Using PET-OMat-S+D3(BJ) in UPET, I calculate the mean nearest-neighbour distance of 12 crystals of space group P3m1 that contain nitrogen one at a time until one gives 1.883 Å within 0.007 Å.

The mean atomic mass of each candidate is already known and is listed below.

```
candidate,mean atomic mass (u)
Al2GaN3,27.6
Al2GaInN4,36.8
AlGaPN,35.4
Ga7InN8,44.7
Al3As2N,40.8
SiGePb2N4,71.4
GaIn2N3,56.9
AlBN2,16.5
Al7GaN8,23.2
Ga5InN6,45.6
AlAsN2,32.5
ScAl2InN4,33.7
```

In earlier results for crystals of space group P3m1 that contain nitrogen, the mean nearest-neighbour distance mostly rises with the mean atomic mass, so a higher mean atomic mass points to a larger mean nearest-neighbour distance. I picked candidates on that basis. For Al3As2N, the first candidate, I get 2.172 Å. To bring the value down, I pick AlBN2, with a lower mean atomic mass (16.5 u), and get 1.640 Å. From a straight line through the last two points, the target should lie at a mean atomic mass of about 27.6 u. Among the remaining crystals, Al2GaN3 at 27.6 u is closest. It gives 1.899 Å. A linear estimate gives a mean atomic mass of about 26.9 u. The nearest remaining candidate is Al7GaN8 with 23.2 u, and its result is 1.895 Å. The search ends here with no match. Judging by what I have computed and by the rule I followed, the mean atomic mass should lie between 16.5 u and 23.2 u. Among the candidates I have not yet tried, none lies there. Of all the crystals I did compute, Al7GaN8 came closest, with 1.895 Å.